Search over thickness of a film with (010) faces for a prescribed density of states near the Fermi level of ZrNi (Cmcm)

Target: density of states near the Fermi level of ZrNi (Cmcm) equal to 0.91 states/eV per atom, tolerance 0.01 states/eV per atom. Variable: thickness of a film with (010) faces. Method: LDA. Program: CP2K 2026.2. Structural relaxation was performed separately, with r2SCAN. Runs are available only at the following settings: 4.9, 9.9, 14.8 and 19.7 Å.

The initial calculation at 19.7 Å yields 0.84 states/eV per atom. The initial run, at the outermost available setting, gave a value that is too low. One side of the range is left. 9.9 Å is tried next and yields 0.91 states/eV per atom. The result agrees with the target of 0.91 states/eV per atom within the tolerance. The search is complete after two runs.